This search goes through 9 crystals of space group C2/m to find one with a volume per atom of 12.62 Å³ within 0.30 Å³. The calculations use PBE in the unnamed plane-wave code, one crystal at a time.

Each candidate's mean atomic mass, which is known beforehand, is given below.

```
candidate  mean atomic mass (u)
TiSi2                     34.68
AlH                       13.99
PC2                       18.33
Pd                       106.42
Fe3CoGe4                  64.62
B5P                       14.17
Nb                        92.91
B2P                       17.53
Al3BP4                    26.96
```

For crystals of space group C2/m, previous results indicate that the volume per atom is mostly larger where the mean atomic mass is higher. This trend is used to choose candidates.

A first calculation, for AlH, yields 11.15 Å³.

This is too low, so a crystal with a higher mean atomic mass is next: Al3BP4, whose mean atomic mass is 26.96 u. It gives 18.83 Å³.

A straight line through the last two results places the target at a mean atomic mass of about 16.47 u. The closest remaining candidate is B2P (17.53 u), which gives 10.60 Å³.

From a linear estimate through the last two results, the target lies near a mean atomic mass of 19.84 u. The closest remaining candidate is PC2, at 18.33 u, which gives 12.66 Å³.

It matches the target of 12.62 Å³ within the tolerance, and the search stops after four runs.